Calculations (PBE, VASP 6.6.1) are used to find at which biaxial strain in the (100) plane the density of SnSiO4 (C2) equals 3.259 g/cm³, to within 0.020 g/cm³. Only the settings -3, -1.5, 0, +1.5 and +3 % are available for calculation.

The first run is made at +3 %. Result: 2.936 g/cm³. The value so far is too low. Since stretching a crystal usually lowers its density, the next setting was taken on the side this indicates: 0 %, which gave 3.101 g/cm³. The linear estimate is about -2.9 %. Nearest setting: -3 %. Result: 3.266 g/cm³. The target of 3.259 g/cm³ is met at -3 % (3.266 g/cm³). Total: three runs.